**Selecting one of the crystals that contain silicon by its density**

Among 8 crystals that contain silicon, one is sought whose density lies within 0.08 g/cm³ of 5.06 g/cm³. Each candidate is calculated in turn with RPBE in SIESTA 5.4.2.

Known mean atomic mass of the candidates:

| candidate | mean atomic mass (u) |
|---|---|
| Mg3In3Si2 (Pm) | 59.2 |
| SiSn (Cm) | 73.4 |
| Ti3VSi8 (Pmm2) | 34.9 |
| Co2PdRuSi8 (P4/mmm) | 45.8 |
| Ta3AlSi2C5 (Cm) | 62.4 |
| Si5C (P3m1) | 25.4 |
| Co2NiRuSi8 (P4/mmm) | 41.9 |
| Co2PtRuSi8 (P4/mmm) | 53.2 |

The choice is guided by earlier results for crystals that contain silicon: in most of them, a higher mean atomic mass is accompanied by a higher density.

The search starts with Ti3VSi8, which gives 4.05 g/cm³. Too low. Moving to a higher mean atomic mass, the search takes Co2PdRuSi8, whose mean atomic mass is 45.8 u, and obtains 5.22 g/cm³. On a linear estimate the target corresponds to a mean atomic mass of about 44.3 u. Among those left, Co2NiRuSi8 lies closest with 41.9 u. Its result is 5.03 g/cm³. This crystal is therefore the one sought, and no further candidates are examined.